# Which share of Cd replaced by Zn gives CdTe (zinc blende) the wanted volume per atom

Question: for which share of Cd replaced by Zn is the volume per atom of CdTe (zinc blende) equal to 28.866 Å³, within 0.300 Å³? I settle it with calculations at the PET-OMAD-S level in UPET. Runs are only possible at 0, 25, 50, 75 and 100 %.

My first calculation is at 75 %, and the result is 29.505 Å³. The value is above the target. To learn which direction lowers it, I run a second point at 50 % and get 31.018 Å³. The last step went the wrong way, so I try 100 % on the other side. It gives 28.009 Å³. The target of 28.866 Å³ lies between the results for 75 % and 100 %, which are neighbouring settings, but neither result is within the tolerance. The closest is 75 %, with 29.505 Å³. A straight line between the two results reaches the target at about 86 %.